At which biaxial strain in the (110) plane does the band gap of NbAlPb2O6 (P4/mmm) come to 0.959 eV, within 0.020 eV? The question is addressed by calculations with PBEsol, carried out in VASP 6.6.1. Because the runs were restricted to 0, +1.2, +2.4 and +3.6 %, intermediate settings are not considered here.

The search begins at +3.6 %, where the result is 1.069 eV. Because the opening run at the extreme end of the range already produced a value above the target, the search could move in one direction only. At +1.2 % the result was 0.910 eV. From a straight line through the latest two points, the target is expected at about +1.9 %. The next run therefore uses +2.4 %, the closest available setting, and yields 0.997 eV. The target 0.959 eV falls between the results for +1.2 % and +2.4 %, which are adjacent settings. Both miss the tolerance. Closest: +2.4 %, at 0.997 eV. A straight line between the two results crosses the target near +1.9 %.